# Search for the biaxial strain in the (0001) plane that gives MgCl2 (R-3m) a target mean nearest-neighbour distance

The question is at which biaxial strain in the (0001) plane the mean nearest-neighbour distance of MgCl2 (R-3m) reaches 2.5232 Å, within 0.0020 Å. Calculations with PBE+D3(BJ) in Quantum ESPRESSO answer it. No runs can be made at settings other than 0, +1, +2 and +3 %.

A first run at 0 % gives 2.5038 Å. The current value is too low. It is known that stretching a crystal usually moves its atoms apart. The next setting is chosen on that basis. The run uses +2 %. It gives 2.5242 Å. This matches the target of 2.5232 Å closely enough. The search ends.